This section finds the pressure that gives LiNbNCl (P-6m2) a lattice parameter a of 3.013 Å. The tolerance is 0.003 Å. PBEsol calculations in VASP are used. Runs are possible only at 0, 3, 6, 9 and 12 GPa.

A first calculation at 0 GPa yields 3.033 Å.

The last result is too high, and pressure usually shortens the lattice parameters. The next setting is 3 GPa. It yields 3.012 Å. This value is within the tolerance of the target. The search took two runs in total.